### Locating a wanted minimum direct gap among crystals of four elements

Which of the 10 crystals of four elements reaches a minimum direct gap of 2.7 eV, within 0.1 eV, follows from calculations with LDA in GPAW, run for one candidate at a time. A separate method, rev-vdW-DF2, supplies the relaxed crystal structures used here.

Each candidate comes with a known mean atomic mass, given below.

| candidate | structure | mean atomic mass (u) |
|---|---|---|
| WSiGeO6 | P2 | 42 |
| SnPb7Se6S2 | Pm | 132 |
| W3MoSe3S5 | Pm | 87 |
| PtSnSe2S2 | P2/m | 89 |
| BeCdH2F2 | Cmmm | 27 |
| MgCdGe2O4 | P4mm | 43 |
| Ge2Pb2TeSe3 | Pm | 116 |
| PbBi2Sb2Te7 | P3m1 | 147 |
| AlInBN3 | Cmcm | 32 |
| WMoSe2S2 | P3m1 | 84 |

Earlier results for crystals of four elements show that those with a higher mean atomic mass mostly have a smaller minimum direct gap. This guides the choice of candidates.

1. Starting with BeCdH2F2, the search obtains 3.0 eV.
2. The value is too high, so WSiGeO6, with a higher mean atomic mass of 42 u, comes next and gives 2.7 eV.

The crystal therefore fits the target, which ends the search.